**Determination of the biaxial strain in the (10-10) plane that gives LiOsO3 (R-3c) the required mean nearest-neighbour distance**

Calculations with PBEsol in Quantum ESPRESSO are carried out at several settings of biaxial strain in the (10-10) plane in order to determine where the mean nearest-neighbour distance of LiOsO3 (R-3c) reaches 1.9206 Å, within 0.0020 Å. The set of admissible settings is restricted to -1.5, 0, +1.5 and +3 %.

Starting at -1.5 %, the value obtained is 1.8967 Å. With the value too low, the relation that stretching a crystal usually moves its atoms apart determines the side on which to continue. The run at +1.5 % returns 1.9216 Å. The result matches the target within the tolerance, and the workflow stops after two runs. The setting at which the value would equal 1.9206 Å exactly is, by interpolation, about +1.38 %.